Among 11 crystals of space group C2/m, we look for one with a band gap of 2.9 eV, within 0.1 eV. We calculate candidates one by one with PBE+U in VASP. Before these calculations, we relax the crystal structures with PBE. Our starting point is the mean atomic mass of each candidate, listed below.

```
candidate  mean atomic mass (u)
Nb2VWO8                    45.7
ZnSiO3                     28.3
NaCrO2                     26.7
Cd2As2O7                   44.2
Nb2WMoO8                   49.5
HfNb2WO8                   56.3
NaAuO2                     63.0
Mg2As2O7                   28.2
ZnGeO3                     37.2
Cr2FeAuO4                  52.6
ZnWO3                      59.4
```

Earlier results for crystals of space group C2/m show that those with a higher mean atomic mass mostly have a smaller band gap. We use this to guide the choice.

For Cr2FeAuO4, our first candidate, the band gap is 0.0 eV. Since the value lies below the target, we move to a lower mean atomic mass and take NaCrO2, at 26.7 u. It yields 3.2 eV. We fit a straight line to the last two results and read off a mean atomic mass of about 29.1 u. Next is ZnSiO3, whose mean atomic mass of 28.3 u is closest. It gives 2.9 eV. So this is the crystal we want. The search takes three runs in total.